Of 13 crystals of space group R3, the aim was to identify one with a band gap of 1.35 eV, to within 0.20 eV. The band gap was obtained with PBE in Quantum ESPRESSO, candidate by candidate. The structures used here had previously been relaxed with PBEsol.

The mean atomic mass of each candidate was already known and is listed in the following table.

```
candidate,mean atomic mass (u)
Na4I3BrO12,37.23
Co3NiSi4,43.48
YScAlInO6,37.17
AlGaIn2Se6,80.02
Li2ZnCdF6,30.57
Co3PtSi4,60.53
Co3PdSi4,49.44
LaLuSc2O6,49.98
ZnSnBi2O6,69.80
Na4IBr3O12,32.53
MgHgSi2O6,37.71
LaYSc2O6,41.37
ScAlBi2O6,58.59
```

Earlier results for crystals of space group R3 showed that those with a higher mean atomic mass mostly had a smaller band gap, and this guided the choice of candidates.

1. First, LaYSc2O6 was calculated, with a result of 4.18 eV.
2. The result was too high. A candidate with a higher mean atomic mass was therefore chosen, Co3PtSi4 at 60.53 u, and it gave 0.00 eV.
3. A linear estimate from the last two results put the target near a mean atomic mass of 54.34 u. The closest remaining candidate was ScAlBi2O6 (58.59 u), which gave 3.01 eV.

No candidate was found to meet the requirement. From the computed values and the search rule, the mean atomic mass of the wanted crystal was expected to lie between 58.59 u and 60.53 u. None of the candidates not yet calculated fell there. The best result remained 0.00 eV, obtained for Co3PtSi4, after three runs in total.